Picking a crystal by its minimum direct gap from crystals of space group R3m

Using PBEsol in VASP 6.6.1, I calculate the minimum direct gap of 11 crystals of space group R3m one by one until one comes to 1.357 eV, within 0.040 eV.

For each candidate I already have the mean atomic mass, shown in the table below.

| candidate | mean atomic mass (u) |
|---|---|
| HfGeN2 | 69.78 |
| CsGeBr3 | 89.05 |
| NaAsTeSe | 76.12 |
| Al3In2Sb5 | 91.94 |
| Sr3LaTa3O12 | 59.82 |
| GePbTeS | 109.87 |
| Cs4ZnAsP | 100.42 |
| Y4GaN5 | 49.54 |
| Ge4Sn3Te3Se4 | 96.10 |
| MgZn4Se4S | 63.38 |
| YAgSO | 61.21 |

Among crystals of space group R3m, earlier results show that a higher mean atomic mass mostly comes with a smaller minimum direct gap. So I use the mean atomic mass to decide which candidate to try.

Starting with NaAsTeSe, I find 1.203 eV.

This is too low, so I take a crystal with a lower mean atomic mass next: MgZn4Se4S, whose mean atomic mass is 63.38 u. It gives 1.375 eV.

With this result I have found the crystal I was looking for.